Among 9 crystals of four elements, one with a maximum zone-centre phonon frequency without LO shift of 389.9 cm⁻¹ within 8.0 cm⁻¹ is searched for. Each candidate is calculated in turn with SevenNet-l3i5 using SevenNet.

From previous calculations, the mean nearest-neighbour distance is available for each candidate. These values are given below.

```
candidate   structure  mean nearest-neighbour distance (Å)
Mg2TiSiO6          Cm                               1.7899
In2CdGeO6          R3                               2.0175
MgIn4CdO8       F-43m                               2.1594
Mg6TeSO12         R-3                               1.8878
ScTaPb2O6        Pmm2                               2.0643
LuYTa2O8           C2                               1.9735
Na2Mg2SiSe       Pmm2                               2.7759
SrCaHf2O6        Amm2                               2.1555
Nb2VCN2          I4mm                               2.1095
```

For crystals of four elements, earlier calculations indicate that the maximum zone-centre phonon frequency without LO shift is mostly lower where the mean nearest-neighbour distance is larger. Candidates are selected with this in mind.

The first candidate is MgIn4CdO8, with a maximum zone-centre phonon frequency without LO shift of 585.6 cm⁻¹. Too high. A larger mean nearest-neighbour distance is chosen next, that of Na2Mg2SiSe (2.7759 Å), which yields 389.0 cm⁻¹. This crystal is therefore the one that was sought, and the search ends.